Here we search for one setting. What pressure brings the density of Li2O (antifluorite) to 2.04 g/cm³? We accept any result within 0.01 g/cm³. The runs use LAMMPS with rigid-ion Morse. The available settings are 0, 2, 4 and 8 GPa. No values in between can be computed here.

We start at 0 GPa. The result is 2.01 g/cm³. We are too low at the moment. Recall that pressure raises the density. This points us to 2 GPa, which gives 2.04 g/cm³. That meets the tolerance. No further runs are needed.